Which of 12 crystals of space group C2/m has a transverse speed of sound of 1.555 km/s, within 0.100 km/s? We calculate the transverse speed of sound one candidate at a time with PET-OMAD-S in UPET.

From earlier calculations we already know the volume per atom of every candidate. The table collects these values.

```
candidate    volume per atom (Å³)
Zr2Hf3N5                     11.5
ZnIn                         20.3
La4SeSO4                     20.0
Y2Sc2AlN5                    12.0
K4AlAgSn2                    34.3
Y2C3N6                       12.5
Ca2Mg4Te3S3                  23.5
Y2Sc2InN5                    12.7
NbSb2                        22.2
Y2Sc2GaN5                    12.2
Ca2Nb2O7                     15.8
TaV4                         13.9
```

We let earlier results guide the choice: for crystals of space group C2/m, the transverse speed of sound is mostly lower where the volume per atom is larger.

First we compute Y2Sc2GaN5 and find a transverse speed of sound of 4.256 km/s. We need a larger volume per atom and take Ca2Mg4Te3S3, with 23.5 Å³. It returns 2.613 km/s. Too high, so we turn to a larger volume per atom and pick K4AlAgSn2 (34.3 Å³). The result is 1.613 km/s. That matches the target 1.555 km/s within the tolerance, and the search stops at this crystal after three runs.